A crystal with a chosen electron affinity among single layers

Which of 11 single layers has an electron affinity of 2.4 eV, within 0.1 eV? Runs with PBE+D3 in GPAW 26.7.0 test one candidate at a time. Table: band gap for each candidate, from earlier calculations.

```
candidate  band gap (eV)
SnI2                 2.1
GaS                  2.4
AlN                  2.9
BiSbTe3              0.8
InSe                 1.5
PbI2                 2.5
Sb2TeSe2             0.8
SnSe2                0.8
GaN                  1.9
GaSe                 1.9
AlBSb2               0.6
```

Earlier results for single layers show a trend. Those with a larger band gap mostly have a smaller electron affinity. This guides the choice of candidates. Run 1 is for GaN. It gives 3.4 eV. Above the target. Next candidate: AlN, with a larger band gap of 2.9 eV. Result: 2.4 eV. It meets the target of 2.4 eV within the tolerance. The search stops after two runs.